Which crystal, of 11 films that contain rhodium, reaches a maximum atomic spin moment of 1.877 μB, within 0.090 μB? Candidates are calculated singly with PBEsol in VASP. Earlier calculations give the density of states near the Fermi level of each candidate:

| candidate | crystal structure | film | DOS within 0.2 eV of the Fermi level (states/eV per atom) |
|---|---|---|---|
| Co4Pt2Rh3(001) | – | 12 Å, Pt at the surface | 1.466 |
| MgFeRh2(110) | – | 8 Å, Mg at the surface | 0.759 |
| Fe2CoRh(110) | Heusler | 8.2 Å | 0.786 |
| Ti3Mn3Rh3Ge2Pb(110) | – | 13 Å, Pb at the surface | 0.601 |
| CoPt2Rh(010) | C2/m | 5.4 Å | 1.702 |
| CoRh(10-10) | NiAs type | 9.1 Å | 1.394 |
| CoRh2Si2(0001) | – | 10 Å, Co at the surface | 0.769 |
| NiRh2(110) | – | 8 Å, Ni at the surface | 1.705 |
| CoRh2Ru(100) | – | 8 Å, Ru at the surface | 1.537 |
| CoNi2Cu2Rh(100) | – | 12 Å, Rh at the surface | 1.123 |
| TiMnRh2(110) | – | 8 Å, Ti at the surface | 0.738 |

Earlier results for films that contain rhodium suggest that a higher density of states near the Fermi level usually comes with a smaller maximum atomic spin moment. The search uses this. Starting with CoRh2Ru(100) gives 1.373 μB. That is too low, so the next candidate has a lower density of states near the Fermi level: CoRh(10-10), at 1.394 states/eV per atom. It gives 1.830 μB. This is the crystal that was looked for, so the search ends.